# Worked example: choosing from crystals that contain calcium by maximum zone-centre phonon frequency without LO shift

We are given 10 crystals that contain calcium and wish to find one whose maximum zone-centre phonon frequency without LO shift lies within 20.00 cm⁻¹ of 583.15 cm⁻¹. The maximum zone-centre phonon frequency without LO shift is computed for a single candidate at a time, with SevenNet-l3i5 in SevenNet. For each candidate the volume per atom has been calculated before, and the values are listed in the table.

```
candidate   structure  volume per atom (Å³)
Ca2NbRuO6      P4/mmm                 12.79
BaCaRuBO6       F-43m                 10.97
Ca2PbO4        I4/mmm                 15.61
Ca2In2O5         Ima2                 14.67
CaSe        rock salt                 26.56
Ca2TiNbO6      P4/mmm                 12.58
BaCaRu2O6      P4/mmm                 12.72
CaRuSeO2       P4/mmm                 16.28
CaRuO3         I4/mcm                 11.80
CaZrAu2Sn2        R3m                 24.64
```

For crystals that contain calcium, earlier results indicate that the maximum zone-centre phonon frequency without LO shift is mostly lower where the volume per atom is larger. We let this steer the search.

The search opens with CaSe, which gives 157.99 cm⁻¹. The result is below the target. The next candidate should have a smaller volume per atom, and Ca2In2O5, at 14.67 Å³, gives 632.27 cm⁻¹. A linear estimate from the last two results points to a volume per atom of roughly 15.90 Å³. Among those not yet tried, Ca2PbO4 lies nearest with 15.61 Å³, and we obtain 587.65 cm⁻¹. This crystal is therefore the one we wanted, found after three runs.